## Setting the volume per atom of Ba2FeMoO6 (Fm-3m) through the strain along [111] under uniaxial stress

We search for the strain along [111] under uniaxial stress that brings the volume per atom of Ba2FeMoO6 (Fm-3m) to 13.062 Å³ ± 0.007 Å³. All runs use PBEsol in VASP 6.6.1. Calculations can be done at -0.75, 0, +0.75 and +1.5 % only.

A first calculation at +1.5 % yields 13.110 Å³.

So far the value is too high. We know that stretching a crystal usually gives it more volume. The search therefore moves to 0 % and obtains 13.008 Å³.

A straight line through the last two runs reaches the target at about +0.79 %. The nearest available setting is +0.75 %. It gives 13.058 Å³.

At +0.75 %, the result of 13.058 Å³ lies within tolerance of the target. The search ends here.

All runs described above are listed here in order.

| strain (%) | volume per atom (Å³) |
|---|---|
| 1.5 | 13.110 |
| 0 | 13.008 |
| 0.75 | 13.058 |